The task is to pick, from 8 films that contain niobium, a crystal with an ionisation energy of 6.4 eV within 0.2 eV. We calculate the ionisation energy with HSE06@PBE in GPAW, one candidate at a time. All structures were first relaxed with r2SCAN and then used as they were.

Earlier calculations give the band gap for every candidate, as listed in the following table.

```
candidate,crystal structure,film,band gap (eV)
NbRuSb(110),half-Heusler,8.7 Å,0.501
TaNbO5(010),P2_1/m,3.8 Å,4.702
NbAlO4(010),Pbcn,16.9 Å,4.661
MgTaNbO6(100),P-42_1m,4.7 Å,5.054
YNbO4(010),C2/c,16.4 Å,5.427
NbN(110),I4_1md,17.5 Å,0.766
LiNbO3(11-20),R3c,5.1 Å,5.511
Nb2O5(110),C2/m,3.7 Å,4.536
```

Earlier results help here. Among films that contain niobium, those whose band gap is larger mostly have an ionisation energy that is higher, and this guides the choice.

1. The search opens with NbAlO4(010), whose ionisation energy is 8.0 eV.
2. Being above the target, this points to a smaller band gap, so we try Nb2O5(110) at 4.536 eV. It yields 7.9 eV.
3. The result is too high. Following the rule of thumb, we pick NbN(110), which has a smaller band gap of 0.766 eV, and obtain 3.0 eV.

A search of this kind can end without a result, and this one did. The rule that steered the search, together with the values already obtained, places the wanted band gap between 0.766 eV and 4.536 eV. None of the remaining candidates lies in that interval, and the closest result, 7.9 eV, belonged to Nb2O5(110).